## Target electron affinity within films that contain chlorine: candidate search

Which of 9 films that contain chlorine has an electron affinity of 1.7 eV, within 0.1 eV? Candidates are calculated one after another with LDA in VASP. Relaxation of the crystal structures had been carried out with r2SCAN in advance. The table below lists the band gap of every candidate, as obtained in earlier calculations.

| candidate | crystal structure | film | band gap (eV) |
|---|---|---|---|
| NaAgCl2(001) | – | 11 Å, Na at the surface | 1.57 |
| RbK2Cl3(010) | Immm | 9.5 Å | 4.68 |
| AgCl(001) | – | 11 Å, Ag at the surface | 0.86 |
| YClO(100) | P4/nmm | 9.7 Å | 4.18 |
| LiAgCl2(001) | – | 11 Å, Li at the surface | 1.84 |
| CsAgCl2(001) | Cmcm | 8.3 Å | 2.56 |
| KCl(110) | CsCl type | 7.9 Å | 4.06 |
| Rb2TeCl6(111) | Fm-3m | 12.2 Å | 2.53 |
| CuAgCl2(001) | – | 11 Å, Cu at the surface | 0.33 |

The choice is guided by a trend seen in earlier results for films that contain chlorine: as the band gap rises, the electron affinity mostly falls.

The search starts with YClO(100), for which 2.0 eV is obtained. This is too high, so a crystal with a larger band gap is taken next: RbK2Cl3(010), with 4.68 eV. It gives 1.7 eV. With two runs made in total, this crystal is identified as the one sought.